# Reaching a target density for HfVRe (Imma) by varying the strain along [100] under uniaxial stress

We look for the strain along [100] under uniaxial stress that brings the density of HfVRe (Imma) to 14.160 g/cm³, with a tolerance of 0.010 g/cm³. The calculations use PBEsol as implemented in GPAW. Runs can be carried out at -1, 0, +1 and +2 % but not in between or beyond these settings.

We start at +2 %, which gives 14.025 g/cm³. It is well established that stretching a crystal usually lowers its density. With the current value too low, the sensible next choice is +1 %, and it yields 14.079 g/cm³.

Going the right way, but not yet far enough, we take the next run at 0 % and obtain 14.133 g/cm³. The step helped, though not enough. Continuing to −1 % gives 14.184 g/cm³. Between −1 % and 0 %, which sit next to each other among the available settings, the result crosses the target of 14.160 g/cm³. Neither one falls within the tolerance, though, so the search stops without a match. −1 % comes closest with 14.184 g/cm³, and a straight line between the two would hit the target near −0.5 %.